### Reaching a target volume per atom for HfTiSe4 (Cmmm) by varying the strain along [100] under uniaxial stress

At which strain along [100] under uniaxial stress does the volume per atom of HfTiSe4 (Cmmm) reach 24.09 Å³, within 0.03 Å³? We answer this with PBEsol calculations in GPAW 26.7.0. Runs can be carried out at 0, +1.5, +3 and +4.5 % but not in between or beyond these settings.

Our first run is at +1.5 % and gives 23.87 Å³. So far the value is too low. Since stretching a crystal usually gives it more volume, the next run moves to the side that this points to, with +4.5 %, and gives 24.34 Å³. A linear estimate through the two most recent results points to about +2.9 %. At +3 %, the nearest setting available, we get 24.10 Å³. Since this lies within the tolerance, no further runs are needed.

Here are all of the runs from this part, in the order in which they were made.

| strain (%) | volume per atom (Å³) |
|---|---|
| 1.5 | 23.87 |
| 4.5 | 24.34 |
| 3 | 24.10 |